Which biaxial strain in the (100) plane gives AlGaB2N4 (Cm) the wanted mean nearest-neighbour distance

Search log for AlGaB2N4 (Cm): which biaxial strain in the (100) plane gives a mean nearest-neighbour distance of 1.6619 Å, with a tolerance of 0.0010 Å? Each point is a PBEsol calculation in VASP. We can run at -3, -2, -1 and 0 %, with nothing in between.

Starting point 0 % yields 1.6656 Å. Current result is too high, and stretching a crystal usually moves its atoms apart. That points to -1 %, which comes out at 1.6598 Å. Neither -1 % nor 0 % comes within tolerance of the target, although the two neighbours bracket 1.6619 Å. Of the two, -1 % is closer, at 1.6598 Å. By linear interpolation the target would sit at about -0.6 %.